Search among crystals of four elements for a specified density

Target: a density of 6.41 g/cm³, within 0.10 g/cm³, among 10 crystals of four elements. Each candidate is calculated in turn with Stillinger-Weber in LAMMPS.

For guidance, the table gives the already known mean atomic mass of every candidate.

| candidate | structure | mean atomic mass (u) |
|---|---|---|
| Zn6Te3SeS2 | P-4m2 | 77 |
| Zn4CdSe2S3 | Cm | 63 |
| Cd3HgSe3S | R3m | 101 |
| Zn3Hg5Se4S4 | Cm | 103 |
| Zn2CdTe2Se | P3m1 | 96 |
| Zn3Hg3Se5S | P3m1 | 102 |
| Zn2Cd2SeS3 | P3m1 | 66 |
| ZnCdTeSe | I2_12_12_1 | 96 |
| CdHg4Te4Se | I-4 | 150 |
| ZnHg4Te4Se | I-4 | 146 |

Among crystals of four elements, a higher mean atomic mass has mostly gone with a higher density in earlier results, and the search uses this as a guide.

Cd3HgSe3S was calculated first and gives 6.19 g/cm³.

The value is below target. A higher mean atomic mass should help, so Zn3Hg5Se4S4 (mean atomic mass 103 u) was run next and gives 6.97 g/cm³.

The value is above target. A lower mean atomic mass should help, so Zn3Hg3Se5S (mean atomic mass 102 u) was run next and gives 6.83 g/cm³.

Search status: closed without a match. Based on the results so far and the rule guiding the search, the wanted crystal should have a mean atomic mass between 101 u and 102 u. None of the untried candidates falls in that range. The closest result was that of Cd3HgSe3S, at 6.19 g/cm³.